C-axis Drude plasma energy of La (P6_3/mmc) as a function of pressure

We look for the pressure at which La (P6_3/mmc) has a c-axis Drude plasma energy of 4.267 eV, within 0.004 eV. The runs use PBEsol in the unnamed code. The calculations are restricted to the settings 0, 0.5, 1, 1.5 and 2 GPa.

Starting at 0 GPa gives 4.254 eV. The first run lies at a limit of the range, and its result is too low. Only one direction is left. The run at 0.5 GPa gives 4.265 eV. The tolerance is met, so no further run is needed.